With PBE in Quantum ESPRESSO, 11 oxygen-doped crystals are calculated one at a time until a substitution energy within 0.1 eV of −2.8 eV is found.

For each candidate, the distance to the site's neighbours is already available from previous calculations, as follows.

| candidate | crystal structure | defect | mean distance to neighbours (Å) |
|---|---|---|---|
| Sc4InN5 | C2/m | O-doped, cell of 30 atoms | 2.33 |
| Ti4C3N | R-3m | O-doped, cell of 32 atoms | 2.22 |
| Si5GeN8 | Pm | O-doped, cell of 28 atoms | 1.88 |
| Ta6CN2 | P-31m | O-doped, cell of 27 atoms | 2.21 |
| BN | wurtzite | O-doped, cell of 36 atoms | 1.68 |
| Sr2BrN | R-3m | O-doped, cell of 28 atoms | 2.68 |
| Zr4CN3 | Cmmm | O-doped, cell of 32 atoms | 2.38 |
| Zr2AlN | P6_3/mmc | O-doped, cell of 32 atoms | 2.30 |
| Mg2SiGeN4 | Pc | O-doped, cell of 32 atoms | 2.04 |
| Hf3TiN4 | Pm-3m | O-doped, cell of 32 atoms | 2.36 |
| Y2BBr2N | – | O-doped, sheet, cell of 24 atoms | 1.45 |

Earlier results for oxygen-doped crystals show that those with a larger distance to the site's neighbours mostly have a lower substitution energy. This guides the choice of candidates.

Candidate 1: O-doped Y2BBr2N. Result: −2.2 eV. Too high. Moving to a larger distance to the site's neighbours, the search takes O-doped BN, whose distance to the site's neighbours is 1.68 Å, and obtains 3.1 eV. O-doped BN does not follow the working rule: its result lies further from the target. The distance to the site's neighbours cannot be the whole story, so the search proceeds. Since the value lies above the target, O-doped Sr2BrN is chosen for its larger distance to the site's neighbours of 2.68 Å. Its result is −2.8 eV. The result matches the target of −2.8 eV, so this crystal is the one looked for, found after three runs.